Among 13 point defects in crystals that contain nitrogen, the workflow seeks one with a substitution energy within 0.20 eV of 0.97 eV, calculating the substitution energy with r2SCAN+D3(BJ)-ATM in the unnamed plane-wave code for one candidate at a time. The table lists the change in volume per atom for each candidate, taken from earlier calculations.

| candidate | crystal structure | defect | change in volume (%) |
|---|---|---|---|
| SiGe5N8 | Pm | Bi-doped, cell of 28 atoms | 4.194 |
| Hf4CN2 | I-4m2 | Sn-doped, cell of 35 atoms | 0.968 |
| GaN | wurtzite | V-doped, cell of 48 atoms | 0.348 |
| TiN | rock salt | Si-doped, cell of 54 atoms | -0.637 |
| Si2N2O | Cmc2_1 | H-doped, cell of 60 atoms | 0.774 |
| CN | Pnnm | Ga-doped, cell of 64 atoms | 3.403 |
| CdCN2 | R-3m | Ge-doped, cell of 64 atoms | 1.520 |
| Sc4In3N7 | C2/m | Cd-doped, cell of 28 atoms | 0.426 |
| Hf4InN3 | P6_3/mmc | C-doped, cell of 48 atoms | 0.307 |
| Zn2PN3 | Cmc2_1 | Ge-doped, cell of 36 atoms | 1.836 |
| TaW2Mo2N5 | P3m1 | C-doped, cell of 40 atoms | 0.057 |
| CuBC4N4 | P-43m | Cd-doped, cell of 40 atoms | 4.060 |
| ZrN | rock salt | O-doped, cell of 54 atoms | 0.068 |

Earlier results for point defects in crystals that contain nitrogen indicate that those with a larger change in volume per atom mostly have a higher substitution energy, and the search uses this. Run 1: Ge-doped CdCN2, giving 3.19 eV. To lower the result, C-doped TaW2Mo2N5 is tried, with a smaller change in volume per atom of 0.057 %. It gives -0.28 eV. A straight line through the last two results puts the target at a change in volume per atom of about 0.584 %. Of the remaining candidates, Cd-doped Sc4In3N7 comes nearest (0.426 %) and gives 1.93 eV. From a straight line through the last two runs, the target lies near a change in volume per atom of 0.266 %. C-doped Hf4InN3 (0.307 %) is nearest among the rest and gives 1.02 eV. This crystal is the one sought, and the search ends.